### Biaxial strain in the (010) plane and the mean nearest-neighbour distance of Ti2NbVO8 (Immm)

For Ti2NbVO8 (Immm), the biaxial strain in the (010) plane is varied until the mean nearest-neighbour distance lies within 0.0010 Å of 1.9263 Å. The mean nearest-neighbour distance at each setting is calculated with PBEsol in Quantum ESPRESSO. Runs are available only at -2.4, -1.6, -0.8 and 0 %.

At -1.6 %, the starting point, the result is 1.9368 Å.

The last result is too high. Given that stretching a crystal usually moves its atoms apart, the search continues with -2.4 %. The result there is 1.9268 Å. The search is complete after two runs, since this value is within the tolerance.